This search concerns TiTa2NbN4 (P3m1): which biaxial strain in the (0001) plane gives a volume per atom of 10.59 Å³, within 0.01 Å³? Each run is a PET-OMat-S calculation in UPET. Only the settings -0.5, 0, +0.5 and +1 % are available, so the search is limited to these values.

At +1 %, the first result is 10.66 Å³. Our value is too high, and stretching a crystal usually gives it more volume. The search therefore moves to +0.5 %, where we get 10.59 Å³. That is within the tolerance, and the search ends after two runs.